Using the unnamed code with r2SCAN, the volume per atom was computed candidate by candidate to find which of 11 crystals that contain silicon comes to 12.4 Å³ within 0.2 Å³.

Already available for all candidates is the mean atomic mass, as listed here.

| candidate | structure | mean atomic mass (u) |
|---|---|---|
| Ta3Co3SiGe2 | P-6 | 99.2 |
| ZrNiPtSi2 | I-4m2 | 80.2 |
| Ti2SiGe | Pmmm | 49.1 |
| NbV3Si4 | Pmmm | 44.8 |
| TiPtSiGe | Pmn2_1 | 85.9 |
| Co7PtSiGe7 | Cm | 71.5 |
| Rh3Si2 | P-3m1 | 73.0 |
| Cd2SiGeP4 | I-4 | 56.2 |
| TaSi | rock salt | 104.5 |
| Sc2TiSiO7 | Cm | 25.3 |
| SiSnC8 | Cm | 24.3 |

For crystals that contain silicon, earlier results indicate that the volume per atom is mostly larger where the mean atomic mass is higher. This relation was used to choose candidates. The first candidate is Ta3Co3SiGe2, with a calculated volume per atom of 13.6 Å³. The value lies above the target. The search therefore moves to TiPtSiGe, whose mean atomic mass of 85.9 u is lower, and obtains 16.0 Å³. Contrary to the rule of thumb, the value for TiPtSiGe lies further from the target, which indicates that the mean atomic mass alone does not decide the outcome. As the value is above the target, Cd2SiGeP4 is chosen next for its lower mean atomic mass of 56.2 u, and it gives 21.8 Å³. Against the expectation from the mean atomic mass, Cd2SiGeP4 moves the result away from the target, showing that other factors matter as well. As the value is above the target, SiSnC8 is chosen next for its lower mean atomic mass of 24.3 u, and it gives 8.3 Å³. A straight line through the last two results puts the target at a mean atomic mass of about 34.0 u. Of the remaining candidates, Sc2TiSiO7 comes nearest (25.3 u) and gives 12.3 Å³. This matches 12.4 Å³ within the tolerance, and the search ends with this crystal.